This section concerns the biaxial strain in the (001) plane needed for the strain normal to the plane of CoCu (Pmm2) to reach 1.418 %, within a tolerance of 0.100 %. I ran PET-OMat-S calculations in UPET at successive settings. Calculations can be carried out only at the following settings: -1.5, -0.75, +0.75 and +1.5 %.

My first run used −0.75 % and gave a value of 0.657 %.

It is known that a crystal that is stretched in a plane usually gets thinner across it. As my value so far was too low, I moved to −1.5 %, where the calculation gave 1.377 %.

With this value inside the tolerance, I stopped the search after two runs in total.